**Locating a crystal with a given longitudinal speed of sound among crystals of two elements**

Among 14 crystals of two elements, which one has a longitudinal speed of sound of 7.9 km/s, to within 0.2 km/s? Each candidate is calculated in turn with PW91, using SIESTA. For every candidate, the mean atomic mass is already known and is given in the following table.

```
candidate     structure  mean atomic mass (u)
Mo3Si             Pm-3n                  79.0
Cu3Pd        Cu3Au type                  74.3
Ga2Pt      antifluorite                 111.5
Zn3Au        Cu3Au type                  98.3
LaO           rock salt                  77.5
CdO           rock salt                  64.2
Nb3Si             Pm-3n                  76.7
ZrN           rock salt                  52.6
NiCu3        Cu3Au type                  62.3
SiSn               P3m1                  73.4
ZnPt3        Cu3Au type                 162.7
TaIr3        Cu3Au type                 189.4
InAs        zinc blende                  94.9
CrSi2            P6_422                  36.1
```

In earlier results for crystals of two elements, crystals with a higher mean atomic mass have usually had a lower longitudinal speed of sound. The search makes use of this trend. For Zn3Au, the first candidate, the calculated longitudinal speed of sound is 4.2 km/s. This is too low, so the next candidate should have a lower mean atomic mass: ZrN, with 52.6 u. It gives 8.0 km/s. This is the crystal we were looking for, so the search stops here.